Screening crystals that contain arsenic by band gap

This search asks which of 14 crystals that contain arsenic has a band gap of 1.210 eV to within 0.080 eV. Candidates are calculated one by one with HSEsol, using VASP. We took the structures as relaxed with PBEsol and did not relax them again.

The mean atomic mass is already known for every candidate and is listed below.

```
candidate,mean atomic mass (u)
AlAs (wurtzite),51.0
SrCd2As2 (P-3m1),92.5
Al2BiAs (R3m),84.5
B2SbAs (R3m),54.6
AlIn4As5 (Cm),86.1
AlGaIn2Sb2As2 (Pm),90.0
Al2In2As3P (Pm),67.4
FeAs2 (Pnnm),68.6
Ga3As2N (I-4m2),62.2
Al3As2P (P3m1),43.6
GaB2As3 (Cmc2_1),52.7
MnAs (Pnma),64.9
AlGa2SbAs2 (P3m1),73.0
In2SbAs (R3m),106.6
```

Among crystals that contain arsenic, a higher mean atomic mass has in earlier results mostly gone with a smaller band gap, and we use this to pick the next candidate. The first candidate is GaB2As3, and its band gap comes out as 1.464 eV. The result is above the target. Next is Ga3As2N, with a higher mean atomic mass of 62.2 u, which gives 0.174 eV. A straight line through the last two points reaches the target at a mean atomic mass near 54.6 u. The best match left is B2SbAs, with a mean atomic mass of 54.6 u, which gives 1.236 eV. The search ends here, since this crystal is the one sought.